Finding the biaxial strain in the (0001) plane that gives MoS2 (P6_3/mmc) the wanted mean nearest-neighbour distance

The aim is to find the biaxial strain in the (0001) plane at which MoS2 (P6_3/mmc) reaches a mean nearest-neighbour distance of 2.3999 Å, to within 0.0020 Å. We use PET-MAD-S 1.6+D3(BJ) calculations, run in UPET. We can only run the calculation at -4.5, -3, -1.5 and 0 %.

To begin with, we calculate at 0 % and get 2.4044 Å.

So far the result is too high. We know that stretching a crystal usually moves its atoms apart, and that points the search toward -1.5 %. The run with -1.5 % gave 2.3920 Å. No available setting meets the target. The neighbouring settings -1.5 % and 0 % bracket 2.3999 Å, yet both miss the tolerance. Of the two, 0 % comes closest at 2.4044 Å, and linear interpolation puts the target at about -0.5 %.